## On the dependence of the density of states near the Fermi level of Zr5CN4 (C2/m) on thickness of a film with (100) faces

The question taken up next concerns Zr5CN4 (C2/m): which thickness of a film with (100) faces gives it a density of states near the Fermi level of 0.490 states/eV per atom, to within 0.008 states/eV per atom? It is settled by calculations with PBEsol in VASP 6.6.1. Calculations are available at 4.7, 9.3, 14 and 18.7 Å and at no other settings.

Starting at 14 Å gives a value of 0.322 states/eV per atom. With only one value, and that one below the target, the direction of the next step is not yet known. A run at 4.7 Å is therefore added, giving 0.488 states/eV per atom. That is close enough to the target of 0.490 states/eV per atom, so no further run is needed.